Which of 12 crystals that contain boron has an elastic constant C11 of 447.29 GPa, within 30.00 GPa? Candidates are calculated one after another with LDA, run in CP2K 2026.2. Values of volume per atom from earlier calculations are given for each candidate in the table below.

```
candidate    structure  volume per atom (Å³)
InBP2              R3m                17.554
B3SbAs2          I-4m2                14.594
GaBSb2            P3m1                22.327
MgB2            P6/mmm                 9.363
BPO4               I-4                10.140
BAs        zinc blende                13.232
BP            wurtzite                11.321
BN                 R3m                 8.709
GaBSbP            P3m1                18.580
BN            P6_3/mmc                 8.782
AlBP2              R3m                15.492
B3PN2            I-4m2                 7.444
```

Among crystals that contain boron, a larger volume per atom has mostly gone with a lower elastic constant C11 in earlier results. The choice is guided by this.

B3PN2 is calculated first. Its elastic constant C11 comes out as 636.64 GPa. Above target, so the next candidate has a larger volume per atom: BPO4 at 10.140 Å³, giving 148.26 GPa. From a straight line through the two latest results, a volume per atom of about 8.489 Å³ is expected to meet the target. BN (R3m), with 8.709 Å³, is nearest among the remaining ones. Result: 911.40 GPa. A straight line through the last two results puts the target at a volume per atom of about 9.579 Å³. Of those left, MgB2 comes nearest (9.363 Å³) and gives 442.30 GPa. This crystal matches the target, so the search is stopped. Total: four runs.